Which of the crystals that contain manganese came closest to the wanted mean nearest-neighbour distance

In this example we had 12 crystals that contain manganese and wanted to find one with a mean nearest-neighbour distance of 2.4328 Å, within 0.0300 Å. We calculated the mean nearest-neighbour distance with PBEsol in Quantum ESPRESSO 7.5, one candidate at a time.

We already had the mean atomic mass of all candidates, as shown in the table below.

```
candidate	mean atomic mass (u)
VMn2Si (Heusler)	47.2
MnCrO4 (Cmmm)	28.5
MnFeNi5Ru (Pmm2)	63.2
Na2NbMn3O8 (R-3m)	30.8
Mn3CoO4 (R-3m)	36.0
Mn3FeRu12 (Im-3m)	89.6
MnCr2As3 (P-3m1)	63.9
TiMn2 (P6_3/mmc)	52.6
MnO2 (Pnma)	29.0
MnCo2Pb (Heusler)	95.0
MnCoTe (half-Heusler)	80.5
LiMnPO4 (I-4)	22.4
```

Among crystals that contain manganese, a higher mean atomic mass had mostly gone together with a larger mean nearest-neighbour distance in earlier results. This pattern helped us decide which candidate to try.

We started with Mn3CoO4. Its mean nearest-neighbour distance was 2.1279 Å. The last value was too low, so we looked for a higher mean atomic mass. With 63.2 u, MnFeNi5Ru fit, and it gave 2.4661 Å. Since the value was too high, the next candidate needed a lower mean atomic mass. We took TiMn2 (52.6 u), which gave 2.4411 Å. Its result fell within the tolerance of the target, and we ended the search after three runs.